Selection from crystals that contain zirconium by density

Calculations with r2SCAN in the unnamed code were made, one candidate at a time, to find which of 13 crystals that contain zirconium had a density of 6.580 g/cm³ within 0.100 g/cm³.

For all candidates the mean atomic mass was known in advance:

| candidate | structure | mean atomic mass (u) |
|---|---|---|
| ZrWSiN | R3m | 79.29 |
| Zr2Si | I4/mcm | 70.18 |
| Cs2ZrF6 | Fm-3m | 52.34 |
| LiLaZrTiO6 | P2/m | 38.09 |
| ZrTi3O8 | P2 | 30.23 |
| Zr2HfTiO8 | C222 | 44.73 |
| ZrTiPb2O6 | R3m | 64.95 |
| Zr2GeSnO8 | I-42m | 41.81 |
| ZrTi3N4 | Pmmm | 36.36 |
| Ba3ZrPb2O9 | P4/mmm | 70.77 |
| ZrHfTi2Si3Ge | Pm | 65.29 |
| ZrTi4N5 | I4/m | 35.27 |
| ZrAs | R3m | 83.07 |

Previous results for crystals that contain zirconium indicated that the density mostly rose with the mean atomic mass, those with a higher mean atomic mass having a higher density. The search followed this.

The search began with ZrAs, which gave 6.736 g/cm³.

Being too high, the result pointed to a lower mean atomic mass. ZrWSiN (79.29 u) was calculated next and gave 9.238 g/cm³.

Against the rule of thumb, ZrWSiN took the result further from the target. The mean atomic mass was clearly not the only factor, and the search continued. Being too high, the result pointed to a lower mean atomic mass. Zr2HfTiO8 (44.73 u) was calculated next and gave 5.496 g/cm³.

A linear estimate from the last two results pointed to a mean atomic mass of about 54.74 u. The nearest remaining candidate was Cs2ZrF6 (52.34 u), which gave 3.970 g/cm³.

With Cs2ZrF6, the result moved away from the target despite its mean atomic mass. The rule of thumb did not hold here, and the search went on. Since the value fell short of the target, Ba3ZrPb2O9, with its higher mean atomic mass of 70.77 u, was taken next, giving 7.608 g/cm³.

By a straight line through the last two points, the target lay at a mean atomic mass of about 65.56 u. Among the remaining candidates ZrHfTi2Si3Ge was nearest (65.29 u) and gave 6.620 g/cm³.

The target was met by ZrHfTi2Si3Ge, at 6.620 g/cm³, after six runs.